At what strain along [001] under uniaxial stress does the volume per atom of SnP (rock salt) reach 21.1 Å³, within 0.1 Å³? Calculations with MACE-MPA-0 in MACE 0.3.16 answer this. Runs are possible only at -4.5, -3, -1.5 and 0 %.

We start at 0 % and get 21.4 Å³. The value so far is too high. Since stretching a crystal usually gives it more volume, the next setting is -1.5 %. It gives 21.1 Å³. Close enough to the target of 21.1 Å³. The search ends after two runs.